The task: among 12 crystals of two elements, find one whose band gap is 2.3 eV, within 0.2 eV. We run HSE06 in VASP for one crystal at a time. First, the mean nearest-neighbour distance of every candidate. Earlier calculations give these values:

```
candidate	mean nearest-neighbour distance (Å)
ZrS (zinc blende)	2.472
PtW3 (Pm-3n)	2.570
MgS (wurtzite)	2.448
SiTe2 (P4_12_12)	2.503
Cu2Se (Pn-3m)	2.273
AlRu (CsCl type)	2.573
WO3 (P6/mmm)	1.896
MgSe (zinc blende)	2.574
Pt2Si (antifluorite)	2.461
TiO2 (P6_3/mmc)	1.801
GeO2 (P4_12_12)	1.736
GeC (zinc blende)	1.975
```

To choose, we use what earlier results show for crystals of two elements. Those with a larger mean nearest-neighbour distance mostly have a smaller band gap.

We begin with AlRu and get 0.0 eV. That is too low. So next we pick a crystal with a smaller mean nearest-neighbour distance: GeC, at 1.975 Å. It gives 2.4 eV. That is close enough to 2.3 eV. This crystal is the one we wanted.